Candidates are taken from 14 crystals that contain cadmium and calculated one by one with VASP at the r2SCAN level, until one has an effective electron mass within 0.010 mₑ of 0.285 mₑ.

The table lists the band gap of every candidate, taken from earlier calculations.

```
candidate    structure  band gap (eV)
Cd4Te2SeS          R3m            0.5
Cd3HgSe2S2        Pmm2            0.7
Zn3Cd3SeS5        P3m1            1.7
Zn3Cd3Te5S        P3m1            0.9
Cd2Si2SbAs3         C2            0.7
MgCdO2           I-42d            1.7
Cd4Si3GeN8          P1            1.8
ScCdS2Cl          P2/m            1.6
CdAs2O6          P-31m            3.0
Be2Cd3Te5          R3m            1.5
MnCdSe2            R3m            0.7
Cd3TeSe2        Cmc2_1            0.7
RbCdCO3F         P-6m2            2.4
ZnCd3Se4            Pm            1.2
```

In earlier results for crystals that contain cadmium, band gap and effective electron mass mostly rise together: a larger band gap means a larger effective electron mass. This informs which candidate is tried.

1. The search starts with Cd2Si2SbAs3, which gives 0.073 mₑ.
2. The result falls short of the target. The next choice, Cd4Si3GeN8, has a larger band gap of 1.8 eV and gives 0.276 mₑ.

The crystal sought has been found, after two runs.